This search varies the pressure for CsPbBr2Cl (P4/mmm) until its band gap comes within 0.02 eV of 1.35 eV. Each run uses WC in SIESTA 5.4.2. Runs are possible only at 0, 0.5, 1, 1.5 and 2 GPa.

At 2 GPa, the first result is 1.21 eV.

The first run uses the setting at one end of the range and gives a value that is too low. Only settings on one side remain, so 1.5 GPa comes next. It gives 1.29 eV.

A straight line through the last two runs reaches the target near 1.12 GPa. The nearest available setting is 1 GPa, which gives 1.36 eV.

With this result inside the tolerance, the search ends. It takes three runs in all.